To find the strain along [001] under uniaxial stress for which the transverse strain of Al3SbAs2 (I-4m2) equals −0.487 % within 0.050 %, we run a series of AM05 calculations in VASP. The calculations are limited to a fixed set of settings, namely -1.5, -0.75, +0.75 and +1.5 %.

A first calculation at −1.5 % yields 0.501 %. So far the value is too high. Since a crystal that is stretched in one direction usually shrinks across it, the next run moves to the side that this points to, with +0.75 %, and gives −0.243 %. From a linear estimate based on the last two runs, the target lies at about +1.49 %. Running at +1.5 %, the nearest available setting, yields −0.480 %. This run meets the target. At +1.5 % we obtain −0.480 %, and the search ends after three runs.